We want the volume per atom of HfSiO4 (I4_1/amd) to be 11.23 Å³, within 0.04 Å³, and vary the biaxial strain in the (001) plane to get there. The calculations use PBEsol in the unnamed code. The available settings are -3, -1.5, 0, +1.5 and +3 %. Runs at other values are not possible.

Starting at 0 %, the value comes out as 10.77 Å³. The value so far is too low. Since stretching a crystal usually gives it more volume, the next setting should lie on the side that corrects this, so the next run uses +3 %. It gives 11.24 Å³. This is within the tolerance, so the search stops here. An interpolation of the runs gives about +2.94 % for exactly 11.23 Å³.